I looked for an electron affinity of 3.77 eV, within 0.04 eV, among 8 single layers that contain tellurium. Each candidate was calculated in turn, using rSCAN in VASP 6.6.1. These are the band gaps from earlier calculations, one per candidate.

\begin{tabular}{lr}
\hline
candidate & band gap (eV) \\
\hline
WTe2 & 1.117 \\
BiSb3Te3Se3 & 0.716 \\
MnBiSbTe4 & 0.866 \\
ZrTe2 & 0.750 \\
InTe & 1.804 \\
GaTe & 1.761 \\
PtTe2 & 0.838 \\
CdBiSbTe4 & 0.821 \\
\hline
\end{tabular}

I chose by band gap. In earlier results for single layers that contain tellurium, crystals with a larger band gap mostly have a smaller electron affinity.

1. MnBiSbTe4 came first, with a result of 4.06 eV.
2. Too high. Next was WTe2, with a larger band gap of 1.117 eV. The result was 3.79 eV.

That matches 3.77 eV within the tolerance. This is the one. It took two runs.